I want to find which of the 14 crystals that contain gallium reaches a band gap of 0.5 eV, within 0.1 eV. To answer this I calculate one candidate at a time with PBEsol in CP2K 2026.2. I collected the volume per atom of the candidates from earlier calculations in the following table.

\begin{tabular}{lr}
\hline
candidate & volume per atom (Å³) \\
\hline
GaIn2As2P (Imm2) & 25.738 \\
GaIn2Sb2P (I-4m2) & 30.027 \\
LuGa3 (Cu3Au type) & 17.790 \\
Ba2ScGaO4F2 (I4/mmm) & 13.726 \\
AlGa2InP4 (R3m) & 21.782 \\
Al4GaN5 (I-4) & 10.799 \\
SrGaSi (Pmna) & 23.305 \\
La2GaNi8Cu (P-6m2) & 14.323 \\
LuGaO3 (P6\_3/mmc) & 11.979 \\
HfAlGaMoO8 (Cm) & 12.333 \\
Ga2InSb2As (I-4m2) & 29.122 \\
Ga2B3PN4 (Imm2) & 9.161 \\
Ga2InAsP2 (I-4m2) & 23.040 \\
Al3Ga2InSb6 (Cm) & 30.658 \\
\hline
\end{tabular}

Earlier results for crystals that contain gallium show that those with a larger volume per atom mostly have a smaller band gap. This relation guides the choice among the candidates.

The first calculation, for GaIn2As2P, gives a band gap of 0.0 eV.

That is too low, so the next candidate should have a smaller volume per atom. I chose Ga2InAsP2, whose volume per atom is 23.040 Å³. It gives 0.5 eV.

The result meets the target value 0.5 eV, so this is the crystal I was looking for.